Effect of biaxial strain in the (0001) plane on the volume per atom of Si7Ge3C4 (R3m)

The biaxial strain in the (0001) plane at which Si7Ge3C4 (R3m) attains a volume per atom of 13.797 Å³, within 0.030 Å³, is sought through calculations with PBE in VASP. The computed data cover only the settings -2.25, -1.5, -0.75 and 0 %.

Initially, at 0 %, the value is 14.177 Å³. It is known that stretching a crystal usually gives it more volume. As the value obtained so far is too high, -1.5 % is chosen next and yields 13.886 Å³. By a straight line through the two latest runs, the target lies at about -1.96 %, so -2.25 % is next, giving 13.738 Å³. The target of 13.797 Å³ falls between the results of the neighbouring settings -2.25 % and -1.5 %, and the search ends without a setting that meets it. Linear interpolation suggests about -1.95 %. Of the two, -2.25 % is closer, with 13.738 Å³.